Calculations with PBEsol in VASP tell us at which biaxial strain in the (110) plane the mean nearest-neighbour distance of KLaIrO4 (I4mm) equals 2.114 Å within 0.001 Å. The available runs use -0.75, 0, +0.75 and +1.5 %, and nothing lies in between.

Starting at 0 %, we find 2.105 Å. So far the value is too low. We know that stretching a crystal usually moves its atoms apart. This points to +0.75 % as the next setting, and it yields 2.114 Å. The search ends here, since the result matches 2.114 Å within the tolerance.